Effective hole mass across crystals of three elements: a targeted search

Among 9 crystals of three elements, one is sought whose effective hole mass lies within 0.02 mₑ of 0.45 mₑ. Each candidate is calculated in turn with revTPSS in VASP 6.6.1. Geometries were taken from a prior relaxation with PBEsol. The table below lists the minimum direct gap of each candidate, taken from earlier calculations.

| candidate | structure | minimum direct gap (eV) |
|---|---|---|
| Cd5Se2S3 | R3m | 0.90 |
| HfPbO3 | cubic perovskite | 2.43 |
| Si7SnC8 | R3m | 2.09 |
| Al2AsP | R3m | 2.24 |
| In4SbP3 | I-42m | 0.35 |
| InB3N4 | P-43m | 3.41 |
| AlIn2Sb3 | Imm2 | 0.47 |
| SiSnC2 | P3m1 | 1.90 |
| AlIn2As3 | Imm2 | 0.55 |

For crystals of three elements, previous results show that the effective hole mass is mostly larger where the minimum direct gap is larger. The next candidate is chosen with this in mind. First to be calculated is In4SbP3, with 0.08 mₑ. Below target. Next: SiSnC2, larger minimum direct gap (1.90 eV). Result: 0.45 mₑ. The crystal sought has thus been found, and the search is complete.